This entry seeks the share of Cd replaced by Zn at which Cd2HgO3 (R-3m) has a lattice parameter a of 3.1256 Å. A deviation of 0.0100 Å is accepted. The runs use r2SCAN in the unnamed plane-wave code. Only the settings 0, 25, 50, 75 and 100 % are available for runs.

A first calculation at 25 % yields 3.3502 Å. The target is lower. With one run only, the way to go is unclear. The next run is at 75 %. It gives 3.2039 Å. The value moved toward the target without reaching it. The next setting is 100 %. It yields 3.1321 Å. This is close enough to the target. No further runs are needed.